Ionisation energy of BP (zinc blende) as a function of thickness of a film with (110) faces

We want the thickness of a film with (110) faces at which BP (zinc blende) has an ionisation energy of 5.734 eV, with a tolerance of 0.006 eV. Each run is an rSCAN calculation in GPAW 26.7.0. The crystal structures were relaxed beforehand with a different method, PBE. For this question, the set of allowed settings is fixed: 6.4, 11.3, 16.1 and 20.9 Å.

We start at 6.4 Å. The result is 6.043 eV. The result of the first run, made at the edge of the range of settings, was above the target. This leaves settings on one side only. Of these, 11.3 Å is run next, with the result 5.814 eV. That was a step in the right direction, though not far enough. At 16.1 Å, further on, the result is 5.751 eV. The last step went the right way but not far enough. The next run is further on, at 20.9 Å. It gives 5.735 eV. This lies within the tolerance around the target, and the search is complete after four runs.